We want to find the biaxial strain in its plane at which the film height of Sb2Te3 (single layer) comes to 6.968 Å, to within 0.020 Å, and use PET-MAD-S 1.6+D3(BJ) calculations in UPET for this purpose. The calculations can only be run at the following settings: 0, +1.5, +3 and +6 %.

We start at 0 % and obtain 7.391 Å. Since the first run, made at the end of the range, gave a value that was too high, every setting that could lower it lies on the same side. We take +3 % next and find 7.192 Å. Drawing a straight line through the last two results, we expect the target near +6.4 %. We run the closest available setting, +6 %, and obtain 6.962 Å. This agrees with the target within the tolerance, which concludes the search.